This experiment determines, with r2SCAN in the unnamed plane-wave code, the share of Ni replaced by Pt at which Ni4Si3Ge (Pm) has a lattice parameter a within 0.02 Å of 5.17 Å. Only the settings 0, 25, 50, 75 and 100 % are available for the calculations.

Starting at 25 %, the calculation yields 5.27 Å.

This is too high. As the direction is not yet known, a second run is made at 50 %, giving 5.39 Å.

Estimate (straight line through the last two runs): about 4 %. Next run at 0 %, nearest available. Result: 5.18 Å.

The value is within the tolerance, which ends the search after three runs.